Target: a minimum direct gap of 0.70 eV (tolerance 0.01 eV) for InAlN2 (P3m1), to be reached by adjusting the strain along [0001] under uniaxial stress. Method PBE+SOC, code GPAW 26.7.0. All calculations start from structures previously relaxed with PBE. No settings other than 0, +1, +2 and +3 % can be run.

A first calculation at 0 % yields 0.87 eV. Because the first run sat at the edge of the range and its value was too high, the search can only move in one direction. +1 % is next and yields 0.79 eV.

A linear estimate from the last two runs puts the target near +2.1 %. The next run is at +2 %, the closest setting available, and gives 0.70 eV. This is within the tolerance, and the search ends after three runs.